I wanted to find the biaxial strain in the (10-10) plane at which Cd3SeS2 (P3m1) had a mean nearest-neighbour distance of 2.5204 Å, to within 0.0010 Å, and ran PET-OMAD-S calculations in UPET to find it. Runs were possible at -3, -2, -1 and 0 % and at no other settings.

I started at 0 %, which gave 2.5419 Å.
With the result too high, I used the fact that stretching a crystal usually moves its atoms apart to pick the side of the next step. -2 % gave 2.5265 Å.
A straight line through the last two runs reached the target at about -2.8 %. The nearest available setting was -3 %, which gave 2.5199 Å.
At -3 % the result was 2.5199 Å, which met the target of 2.5204 Å. That made three runs altogether.